# Screening crystals of three elements for a target volume per atom

The aim is to find which of 10 crystals of three elements has a volume per atom of 20.746 Å³, within 0.900 Å³. The volume per atom is calculated with r2SCAN in GPAW, one candidate at a time.

The mean atomic mass of each candidate is already known:

\begin{tabular}{lr}
\hline
candidate & mean atomic mass (u) \\
\hline
Al4CuIr (Pmmn) & 60.6 \\
GeSn2Te3 (P-3m1) & 115.5 \\
ScAl3N4 (P3m1) & 22.7 \\
NaCuSe (P4/nmm) & 55.2 \\
Ca3PbO (Pm-3m) & 68.7 \\
InTlTe2 (I4/mcm) & 143.6 \\
MnHO2 (P2\_1/c) & 22.0 \\
Rb4TiSe4 (P-43m) & 78.4 \\
Si5Ge6Pb (P3m1) & 65.3 \\
AlCo3C (Pm-3m) & 43.2 \\
\hline
\end{tabular}

Among crystals of three elements, a higher mean atomic mass has mostly gone with a larger volume per atom in earlier results. The search uses this as a guide.

1. We start with ScAl3N4, which gives 11.381 Å³.
2. The result is too low. Next is Al4CuIr, whose mean atomic mass is higher (60.6 u), giving 16.424 Å³.
3. Since the value falls short of the target, Rb4TiSe4 follows, with a higher mean atomic mass (78.4 u) and a result of 36.414 Å³.
4. The last two results, joined by a straight line, point to a mean atomic mass of about 64.4 u. The nearest candidate left is Si5Ge6Pb (65.3 u), which gives 22.848 Å³.

Search outcome: none found. The rule guiding the search, together with the values obtained so far, points to a mean atomic mass from 60.6 u to 65.3 u. None of the remaining candidates lies in this interval. The nearest value, 22.848 Å³, was obtained for Si5Ge6Pb.